## Adjusting the thickness of a film with (10-10) faces to reach a target electron affinity in KTlCl2 (P-3m1)

For KTlCl2 (P-3m1), we want to find the thickness of a film with (10-10) faces at which the electron affinity comes to 2.49 eV, within 0.01 eV. We answer this with calculations using PBEsol in VASP. It helps to know from the start that runs are possible only at 3.7, 7.5, 11.2 and 15 Å and at no setting in between.

The first run, at 11.2 Å, gives 2.47 eV. This is too low. From one run alone we cannot tell which way to move, so a second run is made at 7.5 Å. It gives 2.42 eV. That step moved us away from the target. So we turn around and try 15 Å, on the other side, which gives 2.49 eV. Because this is within the tolerance, the search is finished after three runs.